The task is to find, among 14 crystals of space group P321, a crystal whose mean nearest-neighbour distance lies within 0.0400 Å of 2.6110 Å. Candidates are calculated one after the other with PBE in VASP 6.6.1.

Each candidate's mean atomic mass is known beforehand and is shown in the following table.

```
candidate,mean atomic mass (u)
ZrTiO2,42.8
TiSiO4,23.3
SiGeO4,27.5
AlCl3,33.3
Zn3Cu7Au2,86.2
Zn3Cu5Au4,108.5
Zn3WPb3Sb2O14,63.9
ZrTiSi2O8,26.9
Cs3Sb2Cl9,68.7
Ba3Zn3As2TeO14,48.2
NbMoN2,54.2
Ba3Zn3P2TeO14,44.4
TaNbN2,75.5
SiCO4,17.3
```

Earlier results for crystals of space group P321 show that those with a higher mean atomic mass mostly have a larger mean nearest-neighbour distance. This guides the choice of the next candidate.

For the first candidate, TiSiO4, the calculated mean nearest-neighbour distance is 1.7049 Å. The result is too low. Turning to a higher mean atomic mass, the next candidate is Zn3Cu7Au2 (86.2 u), which gives 2.6263 Å. The crystal therefore meets the condition, and no further candidates need to be checked.